The volume per atom of AlInAsP (R3m) depends on the biaxial strain in the (0001) plane. The setting at which it reaches 22.745 Å³, within 0.060 Å³, is located here by calculations with PET-OMAD-S+D3(BJ) in UPET 0.3.1. It should be understood that results can be obtained solely at -2, -1, 0, +1 and +2 %.

The search begins at −1 %, where the value obtained is 23.080 Å³. At this stage the result is too high. It is known that stretching a crystal usually gives it more volume, and the search therefore moves to −2 %, where the value is 22.762 Å³. The result is thus close enough to the target, and the search is complete after two runs.